## Tuning the band gap of Cd4TeSeS2 (Cm) by biaxial strain in the (001) plane

For Cd4TeSeS2 (Cm), the biaxial strain in the (001) plane giving a band gap of 0.332 eV, within 0.006 eV, is located through vdW-DF-cx calculations in Quantum ESPRESSO. Geometries come from an earlier relaxation with r2SCAN. The available settings are limited to -3, -2, -1 and 0 %. No other values can be run.

The first run, at -3 %, gives 0.210 eV. The opening run at the end of the available range fell short of the target. With one side excluded, -2 % is tried next. It gives 0.259 eV. Not far enough yet. A run further on, at -1 %, gives 0.299 eV. The last two runs, joined by a straight line, meet the target at roughly -0.2 %. The next run is at 0 %: 0.332 eV. With this result inside the tolerance, the search ends. It took four runs.